Using PBEsol in VASP, the change in volume per atom is calculated for candidates from a set of 10 yttrium-doped crystals, one after another, until one reaches -2.02 % within 0.20 %. Earlier calculations give the distance to the site's neighbours of each candidate, as listed in the following table.

| candidate | crystal structure | defect | mean distance to neighbours (Å) |
|---|---|---|---|
| LaB6 | Pm-3m | Y-doped, cell of 56 atoms | 3.02 |
| SnO2 | P4_2/mnm | Y-doped, cell of 24 atoms | 2.20 |
| LaB3O6 | C2/c | Y-doped, cell of 40 atoms | 2.52 |
| TiO2 | I4_1/amd | Y-doped, cell of 54 atoms | 2.16 |
| CaCu5 | P6/mmm | Y-doped, cell of 36 atoms | 3.09 |
| Sr2ZrTiO6 | I4/m | Y-doped, cell of 40 atoms | 2.19 |
| MgO | rock salt | Y-doped, cell of 54 atoms | 2.20 |
| MgZnO2 | P3m1 | Y-doped, cell of 36 atoms | 2.15 |
| La2TaNbO8 | C2 | Y-doped, cell of 24 atoms | 2.39 |
| SrH2 | fluorite | Y-doped, cell of 48 atoms | 2.28 |

For yttrium-doped crystals, earlier results show a general trend: where the distance to the site's neighbours is larger, the change in volume per atom is mostly smaller. This trend guides the choice.

The search begins with Y-doped TiO2, and the calculation gives 2.40 %. This is too high, so the next candidate should have a larger distance to the site's neighbours: Y-doped LaB3O6, with 2.52 Å. It gives -2.03 %. That result is within the tolerance, so this is the crystal that was sought.